The pressure is varied until the minimum direct gap of SrF2 (fluorite), calculated with PBE in the unnamed code, lies within 0.03 eV of 6.82 eV. The choice is limited to -2, -1, 0, 0.3, 0.7, 1.5, 3, 5 and 10 GPa, since runs are possible only there.

The first result, at 0 GPa, is 6.89 eV. The result lies above the target, and one run cannot tell which way to move. Trying 0.7 GPa gives 6.95 eV. By a straight line through the last two points the target lies at about -0.82 GPa. The run at -1 GPa, nearest to it, gives 6.81 eV. The result is within the tolerance, and no further run is needed.